### Selection of a crystal with a specified density of states at the Fermi level from crystals that contain copper

The search concerned 9 crystals that contain copper. A density of states at the Fermi level of 0.656 states/eV per atom, with a tolerance of 0.010 states/eV per atom, was to be found, and the candidates were calculated one at a time at the LDA level with GPAW 26.7.0. The calculations were based on structures relaxed in advance with PBE.

Known values of the mean atomic mass for the candidates are listed as follows.

\begin{tabular}{lrr}
\hline
candidate & structure & mean atomic mass (u) \\
\hline
AlInCo2Cu2 & P-6m2 & 64.46 \\
AlInCu2Au2 & P-6m2 & 110.47 \\
Ni2CuSn & Heusler & 74.91 \\
GaNi2Cu2Ag3 & Pmmm & 79.73 \\
Ti2CuAg & P4mm & 66.79 \\
GaInCu2Pd2 & P-6m2 & 87.41 \\
GaInNi2Cu2 & P-6m2 & 71.50 \\
AlInCu2Pt2 & P-6m2 & 109.84 \\
GaInCo2Cu2 & P-6m2 & 71.58 \\
\hline
\end{tabular}

The selection is guided by earlier results for crystals that contain copper, in which a higher mean atomic mass mostly went with a lower density of states at the Fermi level. A first calculation for GaInNi2Cu2 gave 0.496 states/eV per atom. A result below the target was obtained, so AlInCo2Cu2 was selected, having a lower mean atomic mass of 64.46 u. The calculation gave 0.649 states/eV per atom. This crystal is therefore the one that was sought, and the search is ended.